**Search over biaxial strain in the (0001) plane for a given mean nearest-neighbour distance of NbMo3C2N2 (P3m1)**

At which biaxial strain in the (0001) plane does the mean nearest-neighbour distance of NbMo3C2N2 (P3m1) come to 2.179 Å, within 0.002 Å? Calculations with PET-MAD-S 1.6 in UPET 0.3.1 are used to answer this. The available settings are limited to 0, +1.2, +2.4 and +3.6 %.

A first run at 0 % yields 2.168 Å. The next run uses +1.2 % and gives 2.180 Å. It was chosen because the value so far is too low and stretching a crystal usually moves its atoms apart. This meets the target within the tolerance. The search ends after two runs. Interpolated between the runs, the setting for exactly 2.179 Å is about +1.10 %.